**Search among films with (11-20) faces for a target surface energy**

The search covers 11 films with (11-20) faces, with a target surface energy of 2.34 J/m² and a tolerance of 0.09 J/m². Calculations are made with PET-MAD-S 1.6 in UPET, one candidate at a time. For each candidate, the mean nearest-neighbour distance from previous calculations is shown in the table below.

```
candidate	crystal structure	film	mean nearest-neighbour distance (Å)
GaAlN2(11-20)	R3m	4.7 Å	1.8288
LuF3(11-20)	P-3m1	3.9 Å	2.1303
MgCdSe2(11-20)	R3m	8.6 Å	2.5484
Al3Ga2As2P3(11-20)	R3m	4.0 Å	2.3248
TiTaCN(11-20)	R3m	7.7 Å	2.0880
GaIn2AsN2(11-20)	P3m1	3.6 Å	2.0538
Hg5Te3Se2(11-20)	R3m	4.6 Å	2.6743
Ta2CN(11-20)	P3m1	9.7 Å	2.0353
Hg5Te2Se2S(11-20)	R3m	4.5 Å	2.6053
AlGa2AsP2(11-20)	P3m1	7.8 Å	2.3490
GaBSbAs(11-20)	R3m	7.7 Å	2.1877
```

The choice is guided by a trend seen in earlier results for films with (11-20) faces: as the mean nearest-neighbour distance rises, the surface energy mostly falls. MgCdSe2(11-20) is calculated first, giving 0.45 J/m². The result is too low. GaIn2AsN2(11-20), whose mean nearest-neighbour distance is smaller at 2.0538 Å, follows and gives 0.31 J/m². Contrary to the rule of thumb, GaIn2AsN2(11-20) lies further from the target, which shows that the mean nearest-neighbour distance alone does not decide. The search goes on. Since the value is too low, GaAlN2(11-20) is calculated next for its smaller mean nearest-neighbour distance of 1.8288 Å. The result is 2.30 J/m². The search among the crystals ends here, since this one fulfils the condition.